Target: a mean nearest-neighbour distance of 1.7310 Å for V2ZnO6 (C2/m), within 0.0004 Å. Variable: strain along [010] under uniaxial stress. Method: PET-OMAD-S in UPET. The available settings are limited to -3.6, -2.4, -1.2 and 0 %.

The search begins at -2.4 %, with a result of 1.7327 Å. The result so far is too high, and stretching a crystal usually moves its atoms apart. This points to -3.6 %, which gives 1.7308 Å. This meets the target of 1.7310 Å within tolerance, so no further runs are needed. Exactly 1.7310 Å corresponds, by interpolation, to about -3.47 %.